Of 12 crystals that contain lanthanum, which reaches a formation energy of −0.51 eV/atom (tolerance 0.10 eV/atom)? Each candidate is calculated in turn with PBE in SIESTA. Known volume per atom per candidate, taken from previous calculations:

| candidate | structure | volume per atom (Å³) |
|---|---|---|
| Ba2LaAg3O7 | Pmmm | 16.48 |
| La2YScO6 | P3m1 | 14.61 |
| Li5LaSi4 | P4/m | 17.72 |
| LiLaCdP2 | Pmmm | 20.29 |
| La6ZnSnC2 | P4/mmm | 28.49 |
| LaPt5 | P6/mmm | 19.02 |
| La2AlNiO6 | R-3 | 11.45 |
| CaLaMg4 | F-43m | 28.13 |
| La6ZnInC2 | P4/mmm | 28.68 |
| La2Ir2I | P6_3/mmc | 29.31 |
| LiLa5Si4 | Amm2 | 27.81 |
| LaFePtSi2 | I-4m2 | 17.35 |

The choice of candidate relies on earlier results for crystals that contain lanthanum, in which a larger volume per atom mostly came with a higher formation energy.

1. Starting with La6ZnSnC2, the formation energy comes out as −0.28 eV/atom.
2. A smaller volume per atom should lower the result. Candidate LiLa5Si4 (27.81 Å³) gives −0.52 eV/atom.

This crystal meets the target within tolerance, found after two runs. End of search.